We look for a crystal among 13 crystals that contain cadmium whose band gap is 1.911 eV, to within 0.020 eV. Each candidate is calculated in turn, using PBEsol in GPAW. The geometries used here come from an earlier relaxation with LDA.

The table below lists the mean atomic mass of each candidate, which is already known.

```
candidate           mean atomic mass (u)
Ga2Cd3SnO8 (Cm)                    51.67
Cd3HgTe4 (Pm-3m)                  131.03
HgCdTe2 (P4/mmm)                  142.05
CdCu2O4 (I4_1/amd)                 43.36
In2Cd3GeO8 (Cm)                    54.82
Mg6ZnCdSe8 (Cmmm)                  59.71
MgCd2O3 (Cm)                       49.52
CsCd4As3 (P4/mmm)                 100.91
CdSiAs2 (P3m1)                     72.58
Mg6ZnCdO8 (Cmmm)                   28.23
CdHg3Te4 (Pm-3m)                  153.07
Cd2TeSe (P3m1)                    107.85
CdCoSb2S2 (Pm)                     79.83
```

For crystals that contain cadmium, earlier results link the mean atomic mass and the band gap. Where the mean atomic mass is higher, the band gap is mostly smaller. This guides the selection.

1. The search begins with Cd2TeSe, which gives a band gap of 0.190 eV.
2. The value is below the target. The next candidate needs a lower mean atomic mass. Mg6ZnCdO8 has 28.23 u and gives 1.919 eV.

This crystal meets the requirement. The search ends after two runs.